**Finding the pressure that gives Na2Te (antifluorite) a target band gap**

The task is to find the pressure at which the band gap of Na2Te (antifluorite) reaches 2.513 eV, within 0.030 eV. Each run is an LDA calculation in SIESTA. Runs are available only at the following settings: 0, 1.5, 3, 4.5 and 6 GPa.

The initial run is made at 0 GPa and gives 2.165 eV. Only settings on one side of the first run remain, since that run sat at the end of the range and fell below the target. Running 1.5 GPa gives 2.350 eV. From the last two runs, a linear estimate places the target at about 2.8 GPa. At 3 GPa, the nearest setting available, the result is 2.512 eV. The target of 2.513 eV is met within the tolerance after three runs.